**A search of crystals of three elements by band gap**

Among 14 crystals of three elements, one with a band gap of 10.900 eV is wanted. Results within 0.300 eV count as a match. The band gap comes from G0W0@PBEsol calculations in VASP 6.6.1, done for one candidate after another. Before these calculations, all structures were relaxed with PBEsol.

The mean atomic mass is already known for every candidate. It is listed in the table below.

| candidate | structure | mean atomic mass (u) |
|---|---|---|
| Na2Be3S4 | P-6m2 | 22.4 |
| CaZrO3 | cubic perovskite | 35.9 |
| CaSO4 | F-43m | 22.7 |
| AlIn3O6 | R3 | 46.7 |
| NaPN2 | I-42d | 20.5 |
| FePI | Pmn2_1 | 71.2 |
| TiSi3C4 | P-4m2 | 22.5 |
| ScBO3 | R-3c | 20.8 |
| Na3LiF4 | Pm-3m | 19.0 |
| MgZn3O4 | P3m1 | 35.6 |
| Cu7AgO4 | C2/m | 51.4 |
| YNiBi | half-Heusler | 118.9 |
| CsPbF3 | cubic perovskite | 79.4 |
| GeSnS2 | Cmc2_1 | 63.9 |

We use a trend to guide the search. For crystals of three elements, earlier results link a higher mean atomic mass to a smaller band gap in most cases.

The search begins with CaSO4. Its band gap is 8.126 eV.

The last result is below the target. So I looked for a lower mean atomic mass. Na3LiF4 has a mean atomic mass of 19.0 u and gives 11.048 eV.

The result lies within the tolerance. This crystal is the answer, found after two runs.